### The band gap of Zn2TeS (P3m1) as a function of strain along [1-100] under uniaxial stress: locating a target value

We look for the strain along [1-100] under uniaxial stress that brings the band gap of Zn2TeS (P3m1) to 0.22 eV, allowing a tolerance of 0.01 eV. The calculations use PBE in GPAW 26.7.0. Structural relaxation was carried out earlier with PBEsol and not repeated for these calculations. Since calculations could be done at -2.25, -1.5, -0.75 and 0 % only, the question must be answered among these values.

Starting at -0.75 %, we find 0.26 eV. This is too high, and a single run does not tell us which way to move, so a second run is made at -1.5 %. It gives 0.22 eV. That is close enough to 0.22 eV, and the search stops after two runs.